### Screening crystals that contain barium by band gap

To find a crystal with a band gap of 0.4 eV, within 0.1 eV, among 10 crystals that contain barium, we calculate the band gap of the candidates one by one, with TPSS in VASP. The crystal structures were relaxed beforehand with r2SCAN. The following table shows the mean atomic mass, which is known for every candidate.

```
candidate,structure,mean atomic mass (u)
Ba2ScNbO6,P4/mmm,50.85
BaTiS3,cubic perovskite,56.28
BaSr2Zr2SnO9,Cmmm,50.51
BaTiS2O,P4/mmm,53.06
BaNaTiBiO6,F-43m,51.32
Ba2HfNbO6,P4/mmm,64.21
BaPdS2,Imma,76.97
Ba4BiSb,I4mm,146.68
Ba2SrTi3O9,Cm,43.32
Ba2NbSnO6,I4/m,58.23
```

Among crystals that contain barium, a higher mean atomic mass has mostly gone with a smaller band gap in earlier results. We use this to decide which candidate to try.

First we calculate Ba2NbSnO6 and obtain 0.0 eV. The value falls short, so we go to BaSr2Zr2SnO9, whose mean atomic mass of 50.51 u is lower. We obtain 3.9 eV. The straight line through the two most recent results meets the target at a mean atomic mass near 57.44 u. So BaTiS3 is next, at 56.28 u, and it gives 0.0 eV. The result falls short of the target. Next comes Ba2ScNbO6, with a lower mean atomic mass of 50.85 u, and it gives 0.6 eV. The result exceeds the target. Next comes BaTiS2O, with a higher mean atomic mass of 53.06 u, and it gives 0.3 eV. That matches the target of 0.4 eV, so this crystal is the one sought.